Screening crystals of space group P4mm that contain oxygen by effective electron mass

The aim is to find, among 16 crystals of space group P4mm that contain oxygen, one with an effective electron mass of 0.818 mₑ ± 0.020 mₑ. Candidates are calculated one by one with PBEsol in VASP.

Earlier calculations give the band gap for each candidate. These values are listed below.

```
candidate   band gap (eV)
ZrHfPb2O6            2.15
KNbO3                1.54
ZrHf2Pb3O9           2.14
BaTiPb2O6            0.30
SrTiPb2O6            0.70
CaHfPb2O6            1.05
ZrSn2Pb3O9           1.86
CaTiPb2O6            0.58
HfSnPb2O6            2.36
ZrTiGe2O6            1.49
MgHfO3               1.97
Mg2ZrTiO6            2.85
Ba2HfTiO6            2.42
MoTeO6               0.32
TaNbP2O10            3.07
TaNb2PO10            0.46
```

In earlier results for crystals of space group P4mm that contain oxygen, band gap and effective electron mass mostly rise together. We pick candidates with this in mind. First candidate: KNbO3. Result: 0.391 mₑ. This is too low. A crystal with a larger band gap is next: Mg2ZrTiO6, with 2.85 eV. It gives 0.492 mₑ. To bring the value up, a crystal with a larger band gap is chosen. This is TaNbP2O10 (3.07 eV), which gives 1.496 mₑ. The search ends without a match. Based on the results so far and the search rule, the wanted crystal should have a band gap between 2.85 eV and 3.07 eV. No untried candidate falls in that range. The closest result was for Mg2ZrTiO6, at 0.492 mₑ.